We set out to find which pressure gives Sn3As2 (Pn-3m) a volume per atom of 29.30 Å³, within 0.04 Å³, by calculating with PBEsol in GPAW. Any answer has to come from a short list, since runs are available at 0, 0.5, 1 and 1.5 GPa and nowhere in between.

The first run, at 0 GPa, gives 29.90 Å³. At this point the value is too high. It is well established that pressure lowers the volume per atom, so 0.5 GPa is the sensible next step. It gives 29.60 Å³.

Drawing a straight line through the two most recent results puts the target near 1.00 GPa. We run at 1 GPa, the closest setting on offer, and get 29.31 Å³. That lies within the tolerance, and no further runs are needed.

The table below lists every calculation described above, in the order in which it was carried out.

```
pressure (GPa)	volume per atom (Å³)
0	29.90
0.5	29.60
1	29.31
```